## Searching crystals that contain calcium for a wanted formation energy

Our task is to find, among 16 crystals that contain calcium, a crystal whose formation energy is -3.4040 eV/atom, within 0.1000 eV/atom. We use LDA in Quantum ESPRESSO and calculate one candidate after another.

The mean atomic mass is already known for every candidate. Here it is:

```
candidate	structure	mean atomic mass (u)
CaNi2Ge2	I4/mmm	61
Ca4Se3O	Pm-3m	52
Ca4GeBr4	P-43m	61
Ca2LiLaTi4O12	I4/mmm	30
CaZrAl2Pb2	I4mm	100
Ca2TiPtO6	I4/m	42
CaMgCl4	P4/mmm	34
Ca2IBr3	P-6m2	74
SrCaHf2O6	Imm2	58
CaPt3PbO8	R3m	74
Ba2CaZr4PbO12	I4/mmm	54
CaZrCo5Ni5	Cmm2	60
Ba4CaSn5O15	P4/mmm	57
SrCaSn2O6	Imm2	46
CaHfO2F2	R3m	48
CaMoSe2Cl	I-4m2	66
```

For crystals that contain calcium, a higher mean atomic mass mostly goes with a higher formation energy, as earlier results show. That helps us decide which candidate to try. We start with Ca4Se3O. Its formation energy comes out as -2.1514 eV/atom. The value is above the target. We move to a lower mean atomic mass and pick CaMgCl4, with 34 u, which gives -2.2032 eV/atom. To bring the value down, we go to a crystal with a lower mean atomic mass: Ca2LiLaTi4O12, at 30 u. This gives -3.4312 eV/atom. This is the one we were after, with the target of -3.4040 eV/atom met, and the search ends after three runs.